I want the lattice parameter a of Na4IrO4 (I4/m) to come to 6.95 Å, within 0.02 Å, and I search for the pressure that achieves this with PBE calculations in CP2K. You can choose among 0, 5, 10 and 15 GPa, since these are the settings at which runs can be done.

I begin with 15 GPa, which yields 6.74 Å. The value so far is too low. Since pressure usually shortens the lattice parameters, I know which side to search on, and I try 10 GPa next. It gives 6.84 Å. The linear estimate from the last two runs is about 4.5 GPa. I use 5 GPa, the nearest available setting, which gives 6.96 Å. That is within the tolerance, which ends the search.